# Setting the volume per atom of MoSi2 (I4/mmm): a search over uniaxial strain along x

Search over uniaxial strain along x for MoSi2 (I4/mmm). Goal: volume per atom 13.43 Å³ ± 0.02 Å³. Each run uses PBE in the unnamed plane-wave code. Runs are available only at -3, -2.5, -2, -1.5, -1, -0.5, 0, +0.5, +1, +1.5, +2, +2.5 and +3 %.

The search begins at 0 %, with a result of 13.58 Å³. Stretching a crystal usually gives it more volume. With the value too high, the next run uses -3 % and gives 13.17 Å³.

The last two runs, joined by a straight line, put the target near -1.10 %. The run at -1 %, the closest setting available, gives 13.44 Å³. The target was 13.43 Å³. This result is within tolerance, and the search stops here.